The strain along [001] under uniaxial stress that gives HfSeS (P2/m) a chosen band gap

At what strain along [001] under uniaxial stress does the band gap of HfSeS (P2/m) come to 0.878 eV, within a tolerance of 0.004 eV? Calculations with G0W0@LDA in ABINIT are used to find out. Before these calculations, each structure was relaxed with PBE+D3(BJ). For this question the available runs cover -1, -0.5, 0, +0.5 and +1 % only.

The opening run is made at -1 % and comes out at 0.865 eV. The opening run sat at the end of the available range and fell short of the target. Only one direction is left to try, so 0 % follows, with a result of 0.909 eV.

By a linear estimate from the last two runs, the target should lie near -0.70 %. Using the closest available setting, -0.5 %, gives 0.887 eV. Between the neighbouring settings -1 % and -0.5 % the result passes the target of 0.878 eV, but neither of them lands within the tolerance. The best available is -0.5 %, which gives 0.887 eV, and a straight line drawn between the two results meets the target at about -0.70 %.

The table that follows lists each of these runs in turn, in the order they were made.

```
strain (%),band gap (eV)
-1,0.865
0,0.909
-0.5,0.887
```